## Matching a wanted volume per atom in SrIrPb2O6 (Fm-3m) by changing the pressure

The question is at which pressure the volume per atom of SrIrPb2O6 (Fm-3m) reaches 13.666 Å³, within 0.060 Å³. I answer it with PBEsol calculations in GPAW 26.7.0. I can run the calculations at 0, 3, 6, 9 and 12 GPa and at no other settings.

I start at 0 GPa and get 14.865 Å³. So far the value comes out too high. I choose 3 GPa next because pressure lowers the volume per atom, and it gives 14.515 Å³. Going by a straight line through the last two points, the target lies at about 10.3 GPa. So I take 9 GPa, the nearest setting, which gives 13.938 Å³. From the last two runs, a linear estimate gives about 11.8 GPa. The nearest available setting is 12 GPa, and there I get 13.694 Å³. This meets the target 13.666 Å³ within the tolerance, so no further runs are needed.